**Matching a required effective hole mass within a set of crystals that contain selenium**

The aim is to find, among 11 crystals that contain selenium, one with an effective hole mass of 0.821 mₑ to within 0.020 mₑ. I compute the effective hole mass for one candidate at a time using optB88-vdW in CP2K 2026.2. The structures used here had been relaxed beforehand with PBE+D3(BJ), a different method.

For each candidate, earlier calculations provide the band gap, which I list below.

| candidate | structure | band gap (eV) |
|---|---|---|
| Hf2Se3S | P3m1 | 0.4 |
| Sb8Te3Se9 | Pm | 0.5 |
| Hf3SeS5 | P3m1 | 0.5 |
| WMoSe3S | Cm | 0.8 |
| Hf3SeS5 | Cm | 0.8 |
| Sn4Se3S5 | Cm | 0.7 |
| Sn3SeS5 | P3m1 | 0.7 |
| ScSbTeSe2 | R3m | 0.5 |
| WMo3Se8 | Imm2 | 0.8 |
| W2Se3S | Cm | 0.8 |
| Mo2SeS3 | P2_1/m | 0.7 |

For crystals that contain selenium, earlier results indicate that the effective hole mass is mostly larger where the band gap is larger. This guides my choice.

I start with ScSbTeSe2, whose effective hole mass comes out as 0.483 mₑ.

Since the value is too low, the next candidate should have a larger band gap. I take Sn4Se3S5 (0.7 eV), which yields 0.772 mₑ.

Too low. A crystal with a larger band gap comes next, namely WMoSe3S at 0.8 eV, which gives 0.826 mₑ.

I therefore take this crystal as the one I was looking for, since its result meets the target within the tolerance. In total I made three runs.